The task was to identify which of 11 crystals of space group Amm2 has an effective hole mass of 0.311 mₑ within 0.030 mₑ. The effective hole mass was computed successively for individual candidates with PBEsol in ABINIT 10.8.3.

For each candidate, the minimum direct gap is already available from earlier calculations and is given in the table below.

```
candidate   minimum direct gap (eV)
NbGaPb2O6                     2.025
NbInPb2O6                     2.841
BaTi2PbO6                     1.803
Si3PbC4                       1.173
NaLiTa2O6                     2.952
AlGa3P4                       1.502
TaPb2PO6                      1.707
ScNbPb2O6                     2.651
HfTiAl4O10                    3.338
NbAlPb2O6                     1.297
Al2B2AsP3                     0.426
```

Earlier results establish a tendency within crystals of space group Amm2: those with a larger minimum direct gap mostly have a larger effective hole mass. The candidates were chosen with this in mind.

1. We began with NaLiTa2O6, for which the effective hole mass is 1.651 mₑ.
2. To lower the result, we selected a crystal with a smaller minimum direct gap: Al2B2AsP3, at 0.426 eV. Its calculation yields 0.293 mₑ.

The result lies within the tolerance, and this crystal is therefore the one sought.